Density of AlN (wurtzite) and the biaxial strain in the (0001) plane required for a given value

This entry determines, by calculations with AM05 in SIESTA, the biaxial strain in the (0001) plane that brings the density of AlN (wurtzite) to 3.28 g/cm³ within 0.01 g/cm³. Results can be obtained at -2.25, -1.5, -0.75 and 0 % and at no other setting.

The first calculation, at −1.5 %, yields 3.31 g/cm³. It is known that stretching a crystal usually lowers its density. With the current value too high, the appropriate next setting is therefore 0 %, giving 3.24 g/cm³. A linear estimate from the last two results places the target near −0.86 %. The closest setting that can be used is −0.75 %, which yields 3.28 g/cm³. The result meets the target within the tolerance, and the search stops here, after three runs.